**A search among crystals with the zinc-blende structure that contain nitrogen for a specified volume per atom**

Among 9 crystals with the zinc-blende structure that contain nitrogen, a crystal with a volume per atom of 13.9 Å³, within 0.3 Å³, is sought. The candidates are calculated individually with PET-OMat-S in UPET.

The mean atomic mass of each candidate is already known and is listed below.

| candidate | mean atomic mass (u) |
|---|---|
| BN | 12.41 |
| NbN | 53.46 |
| CoN | 36.47 |
| ZrN | 52.62 |
| AlN | 20.49 |
| GdN | 85.63 |
| MnN | 34.47 |
| InN | 64.41 |
| TiN | 30.94 |

For crystals with the zinc-blende structure that contain nitrogen, previous results indicate that the volume per atom is mostly larger where the mean atomic mass is higher. The choice of candidates is guided accordingly.

CoN is calculated first. Its volume per atom is 9.6 Å³.

Since the value falls short of the target, the next candidate has a higher mean atomic mass. This is InN (64.41 u), which yields 16.1 Å³.

Drawing a straight line through the last two points gives a mean atomic mass of approximately 54.95 u. Among the candidates not yet calculated, NbN (53.46 u) is nearest, and it gives 13.7 Å³.

Since the value is sufficiently close to the target of 13.9 Å³, this is the crystal that was being looked for. The search required three runs.